This protocol describes a search through 14 crystals that contain sulfur for a band gap of 4.53 eV, within 0.10 eV. The candidates are calculated one by one with VASP at the PBEsol0 level. We took the crystal structures from an earlier relaxation with PBE+D3(BJ).

For every candidate, the mean atomic mass is known beforehand. It is given in the following table.

```
candidate  structure  mean atomic mass (u)
Ga4TeSe2S       P3m1                 74.56
SiS2          P2_1/c                 30.74
TiSnS4         P-3m1                 49.14
BiSbS3        P2_1/m                 85.38
Al4SeS3        P-3m1                 35.38
WSeS           P-3m1                 98.29
Sn4Se3S5        P3m1                 72.67
Al4SeS3         P3m1                 35.38
HfSeS          P-3m1                 96.51
SiS2            Pa-3                 30.74
SiS2           I-42d                 30.74
Al2SeS         P-6m2                 41.25
Al4Te2SeS       P3m1                 59.27
In4TeSe2S       P3m1                 97.11
```

Earlier results for crystals that contain sulfur show that those with a higher mean atomic mass mostly have a smaller band gap. This guides the choice of the next candidate. We start with In4TeSe2S and obtain a band gap of 1.52 eV. We are below the target and go to a lower mean atomic mass: the calculation for SiS2 (P2_1/c), with a mean atomic mass of 30.74 u, yields 4.58 eV. This value matches the target of 4.53 eV, so the crystal is the one sought, and we stop here.